Sc3InN (Pm-3m): finding the biaxial strain in the (001) plane that gives a chosen volume per atom

This section determines the biaxial strain in the (001) plane at which Sc3InN (Pm-3m) attains a volume per atom of 17.768 Å³, with a tolerance of 0.030 Å³. All runs use PET-OMat-S in UPET. The available runs are limited to -1, -0.5, 0, +0.5 and +1 %.

We begin at 0 %. The result is 17.895 Å³. At this stage the value is too high. Because stretching a crystal usually gives it more volume, the search moves to −0.5 %. The result is 17.759 Å³. This meets the target of 17.768 Å³ within the tolerance. The search stops after two runs.